Screening crystals of space group Pmmm that contain platinum for a target volume per atom

Sought here is a crystal among 10 crystals of space group Pmmm that contain platinum with a volume per atom of 11.8 Å³, within 0.3 Å³. Values come from LDA in VASP 6.6.1, one candidate at a time.

Already known for every candidate is its mean atomic mass, given here.

```
candidate   mean atomic mass (u)
Fe2NiPt                    91.37
Nb3AgPtW3                 141.65
AlCuAgPt                   98.37
MnFeNi4Pt2                 91.96
Pt3PbS4                   115.09
NiPtMo2                   111.42
AgPtW3Mo3                 142.79
Fe5Co6Pt                   68.99
Pt3GeS4                    98.26
Pt3SnS4                   104.02
```

For crystals of space group Pmmm that contain platinum, a higher mean atomic mass has mostly gone with a larger volume per atom in earlier results. The choice is guided by that. The first candidate is Pt3SnS4, and its volume per atom comes out as 19.7 Å³. That is too high, so a crystal with a lower mean atomic mass is next: Fe5Co6Pt, whose mean atomic mass is 68.99 u. It gives 10.9 Å³. Too low. Turning to a higher mean atomic mass, the next candidate is Fe2NiPt (91.37 u), which gives 11.8 Å³. The search ends here, after three runs: this crystal meets the target, 11.8 Å³.